Which of 11 crystals of four elements reaches a mean nearest-neighbour distance of 2.3909 Å, within 0.0100 Å? To answer this, I computed the mean nearest-neighbour distance of one candidate at a time with r2SCAN in VASP 6.6.1.

The candidates and their known mean atomic masses are shown in the table below.

| candidate | structure | mean atomic mass (u) |
|---|---|---|
| BeAg2SnSe4 | I-4 | 82 |
| Zn2CdHg2S5 | Imm2 | 80 |
| TaNbW2Se8 | Pm | 106 |
| ZrTiNb2N4 | I-4m2 | 48 |
| ScAl2GaP4 | Pm | 37 |
| TiRuPb4O8 | Cmmm | 79 |
| Rb2Au2I5Cl | Cm | 123 |
| Cu3SbTe2S2 | C2 | 79 |
| K2WOF4 | Cmcm | 44 |
| LaMgPO | R-3m | 53 |
| In6Sb3PN2 | Cm | 93 |

Earlier results for crystals of four elements show that those with a higher mean atomic mass mostly have a larger mean nearest-neighbour distance. I used this trend to guide the choice of candidates. I started the search with In6Sb3PN2, whose mean nearest-neighbour distance came out as 2.4352 Å. With the result too high, I selected BeAg2SnSe4, which has a lower mean atomic mass of 82 u. It yielded 2.3879 Å. With this result inside the tolerance, I identified this crystal as the one sought.